This page follows a search among 10 crystals of space group P1 for a band gap of 1.1 eV, within 0.1 eV. Each candidate gets its own LDA calculation in VASP 6.6.1. All structures come from a prior relaxation with PBE+D3(BJ). Below, each candidate comes with its known mean atomic mass.

```
candidate,mean atomic mass (u)
Sb4Te3SeS2,101.3
PtSeS,102.0
Se2S7,42.5
Zr2Br3Cl5,59.9
Se5S4,58.1
SbI3Cl7F,64.1
Si2Se3S,54.2
ZrBr3Cl,73.3
SbI3Cl3F5,58.7
Se8S,73.8
```

Among crystals of space group P1, a higher mean atomic mass mostly goes with a smaller band gap, according to earlier results. This guides which candidate we try.

First comes Sb4Te3SeS2, with a result of 0.2 eV. Since the value is too low, we try Se8S, which has a lower mean atomic mass (73.8 u). It gives 0.5 eV. Too low, so we pick SbI3Cl7F, with a lower mean atomic mass of 64.1 u, and get 1.1 eV. So this crystal is the one we look for, found after three runs.